The question was which of 10 crystals that contain magnesium came to a transverse speed of sound of 4.140 km/s, within 0.100 km/s. Candidates were calculated one after the other with PBEsol in VASP 6.6.1. Known beforehand, the mean atomic mass of each candidate is listed below.

\begin{tabular}{lrr}
\hline
candidate & structure & mean atomic mass (u) \\
\hline
MgZn2Au3 & P-3m1 & 124.3 \\
Mg2TiSnO6 & R3 & 31.1 \\
MgCu3O4 & Pm-3m & 34.9 \\
Mg4HfSiO8 & F-43m & 30.8 \\
CsKMgTe2 & P-4m2 & 90.3 \\
Mg3Cd & P6\_3/mmc & 46.3 \\
LaMg2Al3 & P6/mmm & 44.7 \\
BaMg2Bi2 & P-3m1 & 120.8 \\
Mg3PtTe2Se2 & Pmmm & 85.1 \\
Mg3ScB8 & P6/mmm & 17.0 \\
\hline
\end{tabular}

For crystals that contain magnesium, earlier results showed mean atomic mass and transverse speed of sound moving in opposite directions: where the mean atomic mass was higher, the transverse speed of sound was mostly lower. The candidates were chosen accordingly.

1. Started with Mg3ScB8, which gave 6.988 km/s.
2. Result too high. Moved to a higher mean atomic mass with Mg3PtTe2Se2 (85.1 u): 2.245 km/s.
3. Linear estimate from the last two results: target at a mean atomic mass of about 57.9 u. Closest remaining candidate was Mg3Cd (46.3 u). Result: 2.633 km/s.
4. Too low, so a crystal with a lower mean atomic mass was taken next: Mg2TiSnO6 (mean atomic mass 31.1 u). It gave 4.087 km/s.

Its result lay within the tolerance, so this was the crystal looked for. The search ended after four runs.